We seek, among 13 crystals that contain lead, a crystal whose formation energy equals -1.7190 eV/atom to within 0.1000 eV/atom. Each candidate is computed in turn with PBE in GPAW. For each candidate, the volume per atom from earlier calculations is shown below.

<table>
<tr><th>candidate</th><th>volume per atom (Å³)</th></tr>
<tr><td>SrSn2PbO6 (Pmm2)</td><td>14.0</td></tr>
<tr><td>Sr2In2SnPb (P3m1)</td><td>33.7</td></tr>
<tr><td>CsPbBr3 (Pnma)</td><td>40.4</td></tr>
<tr><td>Ag3Pb (Fm-3m)</td><td>20.8</td></tr>
<tr><td>PbSnS2 (R-3m)</td><td>25.9</td></tr>
<tr><td>HgPb2TeO6 (Fm-3m)</td><td>15.0</td></tr>
<tr><td>BaTi2PbO6 (Pmm2)</td><td>14.0</td></tr>
<tr><td>NaPb (CsCl type)</td><td>28.5</td></tr>
<tr><td>CaSn2PbO6 (Amm2)</td><td>13.9</td></tr>
<tr><td>Ba2Ti3PbO9 (P3m1)</td><td>13.3</td></tr>
<tr><td>MgSnPb4S6 (P2/m)</td><td>25.2</td></tr>
<tr><td>PbTe (rock salt)</td><td>35.2</td></tr>
<tr><td>AuPb2 (I4/mcm)</td><td>26.9</td></tr>
</table>

Within crystals that contain lead, previous results link a larger volume per atom mostly to a higher formation energy. The next candidate is chosen with this in mind. For PbSnS2, the first candidate, the calculated formation energy is -0.4761 eV/atom. Since the value is too high, SrSn2PbO6 is tried next, having a smaller volume per atom of 14.0 Å³. It yields -1.7612 eV/atom. This identifies the crystal sought, which concludes the search.